Looking through crystals that contain hydrogen for the right minimum direct gap

The question was which of 8 crystals that contain hydrogen has a minimum direct gap of 3.91 eV, within 0.20 eV. I calculated the minimum direct gap one candidate at a time with r2SCAN in VASP. The table gives the mean atomic mass, known beforehand, for each candidate.

```
candidate         mean atomic mass (u)
GaInH6N2F6 (Cm)                     21
NaHS (P2_1/m)                       19
Lu2H2C (I-4m2)                      73
KAuH2S2 (Pm)                        50
GaIn3H12 (R-3m)                     27
KHF2 (I4/mcm)                       20
MgHCl (P6_3/mmc)                    20
MnHO2 (P2_1/c)                      22
```

Earlier results for crystals that contain hydrogen show that those with a higher mean atomic mass mostly have a smaller minimum direct gap, so I used that to guide the choice.

Starting with GaIn3H12, I got a minimum direct gap of 2.32 eV.

To bring the value up, I chose NaHS, with a lower mean atomic mass of 19 u, and it gave 4.02 eV.

That puts it within the tolerance, so I stopped the search with this crystal.